Finding the pressure at which Mo2P3F3 (Cmmm) reaches a given volume per atom

In this exercise we look for the pressure at which Mo2P3F3 (Cmmm) has a volume per atom of 20.178 Å³, within 0.060 Å³. The calculations are done with PBE in the unnamed code. In this exercise the calculations can be carried out only at the settings 0, 1.5, 3 and 6 GPa, so the answer must be chosen from among these values.

Our first run is made at 0 GPa, and it gives 20.657 Å³.

So far the value is too high. Since pressure lowers the volume per atom, the next setting should lie on the side that corrects this, and we therefore try 1.5 GPa, which gives 20.344 Å³.

A linear estimate from the last two points puts the target at roughly 2.3 GPa, so the next run is at 3 GPa, the nearest setting we can use. It yields 20.056 Å³.

The settings 1.5 GPa and 3 GPa are neighbours among those available, and the target of 20.178 Å³ lies between their results, yet neither result falls within the tolerance. The closer of the two is 3 GPa, with 20.056 Å³. A straight line drawn between the two results would reach the target at about 2.4 GPa.

To close the exercise, the table below summarizes each run in the sequence in which it was made.

| pressure (GPa) | volume per atom (Å³) |
|---|---|
| 0 | 20.657 |
| 1.5 | 20.344 |
| 3 | 20.056 |